Searching among films with (010) faces for a wanted minimum direct gap

Which of 11 films with (010) faces has a minimum direct gap of 2.4 eV, within 0.1 eV? To find out, the minimum direct gap is calculated for one candidate at a time with PBEsol in VASP.

Earlier calculations give the mean nearest-neighbour distance of each candidate, and these values are listed in the table below.

| candidate | crystal structure | film | mean nearest-neighbour distance (Å) |
|---|---|---|---|
| HfTiO4(010) | P2_1/m | 5.8 Å | 1.8486 |
| AlIn2As2P(010) | Imm2 | 18.7 Å | 2.4823 |
| TlBS3(010) | P2_1/c | 5.9 Å | 2.1340 |
| NbAlO4(010) | P2_12_12 | 4.9 Å | 1.8335 |
| Al3InBi3As(010) | Cm | 8.9 Å | 2.6299 |
| AlGaInP3(010) | Cm | 3.9 Å | 2.3269 |
| AlBPN(010) | Cm | 7.7 Å | 1.7370 |
| Zn2SeS(010) | Pmc2_1 | 13.4 Å | 2.3389 |
| Mg2ZnO3(010) | Immm | 6.3 Å | 2.0988 |
| KCSN(010) | – | 13 Å, S at the surface | 1.7131 |
| Mg4ZnO5(010) | Immm | 6.3 Å | 2.0965 |

The choice of candidates is guided by what earlier results show for films with (010) faces, namely that those with a larger mean nearest-neighbour distance mostly have a smaller minimum direct gap.

Our first calculation is for HfTiO4(010), and it returns a minimum direct gap of 4.1 eV. Because the last value is too high, the next candidate should have a larger mean nearest-neighbour distance. AlGaInP3(010), at 2.3269 Å, is chosen and yields 2.0 eV. From the last two points, a straight line reaches the target at a mean nearest-neighbour distance of about 2.2358 Å. We therefore calculate TlBS3(010), whose mean nearest-neighbour distance of 2.1340 Å is closest, and obtain 2.4 eV. With that, the search is over, since this crystal matches the target within the tolerance after three runs.